# Finding the share of Zr replaced by Hf that gives a target lattice parameter a for ZrInC2 (P2/m)

Question: at what share of Zr replaced by Hf does the lattice parameter a of ZrInC2 (P2/m) reach 5.6503 Å, within 0.0005 Å? I answered this with PBEsol calculations in GPAW. There are no runs outside 0, 33.3, 66.7 and 100 %, so intermediate settings cannot be checked.

At 100 % the result is 5.6583 Å. Too high at the extreme setting means the remaining settings are all on one side. The next run uses 66.7 % and returns 5.6521 Å.

That step went the right way but not far enough, so next is 0 %: 5.6479 Å. The last two runs, joined by a straight line, reach the target at roughly 38 %. At 33.3 %, the nearest possible setting, the result is 5.6500 Å. This meets the target within the tolerance. Total: four runs.

The table below lists every run from this procedure in the order it was carried out.

```
share replaced (%)	a (Å)
100	5.6583
66.7	5.6521
0	5.6479
33.3	5.6500
```